## Picking a crystal by its band gap from crystals that contain magnesium

Here we have 13 crystals that contain magnesium, and we look for one with a band gap of 5.0 eV, within 0.2 eV. The band gap is calculated for one candidate at a time with PBE+U in SIESTA. Keep in mind that the structures were first relaxed with PBE, and only then were the values calculated with another method. The mean atomic mass is already known for every candidate. Here it is:

```
candidate,structure,mean atomic mass (u)
MgTiO3,C2/m,24.0
MgTi2MnO6,R3,27.1
MgTiO3,cubic perovskite,24.0
MgCO3,R-3c,16.9
MgTi2GeO6,R3,28.9
MgCoO2,Pmn2_1,28.8
MgGeSn2O6,R3,43.0
Mg2HfTiO6,P4mm,37.1
Mg2TiGeO6,R3,26.5
MgTiO3,R3c,24.0
MgPbO3,R3c,55.9
La2MgTiO6,R-3,44.6
MgSiO3,R3c,20.1
```

To choose well, we use what earlier results show for crystals that contain magnesium, namely that a higher mean atomic mass mostly comes with a smaller band gap. We begin with MgTi2GeO6, and the result is 2.0 eV. The value is below the target. We move to a lower mean atomic mass and pick MgCO3, with 16.9 u, which gives 5.0 eV. This crystal meets the target of 5.0 eV, so no more candidates need to be checked. In total the search took two runs.